# Finding the share of N replaced by P that gives BN (single layer) a chosen band gap

At which share of N replaced by P does the band gap of BN (single layer) reach 2.3 eV, within 0.2 eV? HSE06 calculations in Quantum ESPRESSO answer this. We take the crystal structures from an earlier relaxation with PBE. Runs are possible at 0, 25, 50, 75 and 100 %, and at no other setting.

We begin with 100 %. The result is 1.4 eV. The first run uses the extreme setting and gives a value that is too low. Only settings on one side remain, so the search moves to 50 %, which gives 2.8 eV. A linear estimate puts the target at about 68 %. The closest available setting is 75 %, which yields 2.2 eV. The result meets the target 2.3 eV within the tolerance, and we stop here after three runs.